At what share of Ni replaced by Zn does the formation energy of TiNi4SiO8 (F-43m) reach −1.93 eV/atom, within 0.02 eV/atom? Calculations with PBEsol in the unnamed code answer this. The settings that can be computed are 0, 25, 50, 75 and 100 %.

The first calculation is done at 0 %. It gives −1.61 eV/atom. The first run sat at the edge of the available settings. It came out too high. Settings on only one side are left to try. The run with 25 % gives −1.72 eV/atom. A straight line through the last two runs reaches the target at about 73 %. The nearest available setting is 75 %. It gives −1.94 eV/atom. This lies close enough to the target of −1.93 eV/atom. The search stops after three runs.